This search targets a surface energy of 0.571 J/m², within 0.010 J/m², among 9 films that contain gallium. Each candidate is calculated separately with SevenNet-l3i5 in SevenNet.

The candidates and their mean nearest-neighbour distance, as obtained in earlier calculations, are:

| candidate | crystal structure | film | mean nearest-neighbour distance (Å) |
|---|---|---|---|
| Ga2SbAs(11-20) | R3m | 8.5 Å | 2.508 |
| Al2Ga3P5(11-20) | R3m | 7.8 Å | 2.344 |
| GaIn2As2N(100) | I-4m2 | 8.0 Å | 2.308 |
| Al2GaAs2P(11-20) | P3m1 | 4.0 Å | 2.377 |
| Al2Ga2GeO8(001) | C2/m | 22.9 Å | 1.849 |
| AlGa2AsP2(11-20) | P3m1 | 3.9 Å | 2.336 |
| Al2Ga3AsP4(11-20) | R3m | 3.9 Å | 2.329 |
| Al5GaSb6(010) | Cm | 19.8 Å | 2.673 |
| Al2Ga3Sb4P(100) | Imm2 | 8.5 Å | 2.571 |

The choice of the next candidate follows a trend seen in earlier results for films that contain gallium: a larger mean nearest-neighbour distance mostly accompanies a lower surface energy.

For AlGa2AsP2(11-20), the first candidate, the surface energy comes out as 0.590 J/m². The value is too high. Next comes Al2Ga3P5(11-20), with a larger mean nearest-neighbour distance of 2.344 Å, giving 0.780 J/m². Al2Ga3P5(11-20) departs from the rule of thumb, as its result lies further from the target. Factors beyond mean nearest-neighbour distance play a role. Since the value lies above the target, we choose Ga2SbAs(11-20), a crystal with a larger mean nearest-neighbour distance (2.508 Å). It returns 0.441 J/m². The last two results, joined by a straight line, point to a mean nearest-neighbour distance of roughly 2.445 Å. Al2GaAs2P(11-20), with 2.377 Å, is nearest among those left and returns 0.577 J/m². The search concludes with this crystal, which matches the target.